**Screening crystals of space group P3m1 that contain phosphorus by minimum direct gap**

The minimum direct gap should be 1.349 eV, within 0.040 eV. Candidates: 12 crystals of space group P3m1 that contain phosphorus, calculated in turn with HSE06@PBE in GPAW. All geometries come from a prior relaxation with r2SCAN. The mean atomic mass is already known for every candidate:

| candidate | mean atomic mass (u) |
|---|---|
| Al3SbAsP | 51.43 |
| AlGa2As2P | 57.87 |
| GaB2PN2 | 25.06 |
| Al5In3P8 | 45.45 |
| GaIn3P4 | 67.26 |
| YAlP2 | 44.46 |
| AlGaInP3 | 50.74 |
| AlGa3In2P6 | 54.30 |
| Ga3In3AsP5 | 65.29 |
| Al2Ga6AsP7 | 47.75 |
| Ga3InP4 | 55.99 |
| Al2SbP | 51.67 |

The choice of candidates follows a trend seen earlier for crystals of space group P3m1 that contain phosphorus. Those with a higher mean atomic mass mostly have a smaller minimum direct gap. Al2Ga6AsP7 is calculated first and gives 2.120 eV. The result is too high. Moving to a higher mean atomic mass, GaIn3P4 at 67.26 u gives 1.126 eV. A straight line through the last two results puts the target at a mean atomic mass of about 62.88 u. Nearest remaining: Ga3In3AsP5 (65.29 u), which gives 1.334 eV. This crystal is the one that was looked for, and the search ends.